For Al2O3 (R-3c), a volume per atom of 8.62 Å³ is wanted, with a tolerance of 0.02 Å³. The biaxial strain in the (0001) plane is changed from run to run, and the volume per atom is calculated each time with SevenNet-0 in SevenNet. Calculations can be run only at the following settings: -3, -2, -1 and 0 %.

To begin with, a calculation is made at 0 %. It gives 8.76 Å³.

So far the result is too high. It is known that stretching a crystal usually gives it more volume. Accordingly, −1 % is tried next, and 8.63 Å³ is obtained.

The target is therefore met within the tolerance, and the search ends here after two runs.